Among 9 crystals that contain nitrogen, we look for one with a minimum direct gap of 4.96 eV, to within 0.10 eV. Each candidate is calculated in turn, with LAK in VASP. The table lists the mean nearest-neighbour distance of each candidate, as known from earlier calculations.

```
candidate  structure  mean nearest-neighbour distance (Å)
GaN         wurtzite                                1.970
GaAlN2           R3m                                1.912
Si3N4          I-43d                                1.746
NaSiNO           R3m                                1.769
LiNO3           R-3c                                1.434
Sc3InN4        Pm-3m                                2.292
Al2InN3         P3m1                                1.925
NaCNO            R3m                                1.499
Sc2GaN3        P-3m1                                2.211
```

For crystals that contain nitrogen, earlier results suggest a simple rule: a larger mean nearest-neighbour distance mostly means a smaller minimum direct gap. We follow it here. We begin with GaN, which gives 2.50 eV. The value is too low. Going to a smaller mean nearest-neighbour distance, the next candidate is NaCNO at 1.499 Å, giving 4.95 eV. Close enough to 4.96 eV. This crystal is the one we were after.